## The biaxial strain in the (0001) plane that gives LaNdBi2 (R-3m) a chosen volume per atom

This entry finds the biaxial strain in the (0001) plane at which the volume per atom of LaNdBi2 (R-3m) reaches 35.278 Å³, within 0.090 Å³. Calculations with PET-OMat-S in UPET supply each value. Runs are possible at -3, -1.5, 0, +1.5 and +3 % only.

Starting at 0 %, the calculation gives 35.773 Å³. The value so far is too high. Since stretching a crystal usually gives it more volume, the search moves to -3 %, which gives 34.836 Å³. A linear estimate from the last two runs puts the target near -1.6 %. The run at -1.5 %, the closest setting available, gives 35.327 Å³. With this result inside the tolerance, the search concludes after three runs.

For reference, the table lists each run in the order in which it was performed.

| strain (%) | volume per atom (Å³) |
|---|---|
| 0 | 35.773 |
| -3 | 34.836 |
| -1.5 | 35.327 |